Setting the density of states near the Fermi level of Ge (diamond) through the share of Ge replaced by B

Take Ge (diamond). We change its share of Ge replaced by B until the density of states near the Fermi level is 0.10 states/eV per atom, within 0.01 states/eV per atom. The calculations are PBE, done in PySCF 2.15.1. All structures had already been relaxed with PBEsol. The values here were calculated on those structures. There are runs at 0, 3.12, 6.25 and 12.5 %. Those are the only settings we can use.

At 0 %, the first run gives 0.04 states/eV per atom. At the extreme setting used first, the computed value is too low. The remaining settings lie on a single side, and 6.25 % is taken next. It gives 0.15 states/eV per atom. A linear estimate from the last two points puts the target near 3.4 %. We run at 3.12 %, the closest available setting. That gives 0.11 states/eV per atom. This meets the target 0.10 states/eV per atom within the tolerance. No more runs are needed.

Every run described above is in the next table. The rows follow the order of the runs.

```
share replaced (%)	DOS within 0.4 eV of the Fermi level (states/eV per atom)
0	0.04
6.25	0.15
3.12	0.11
```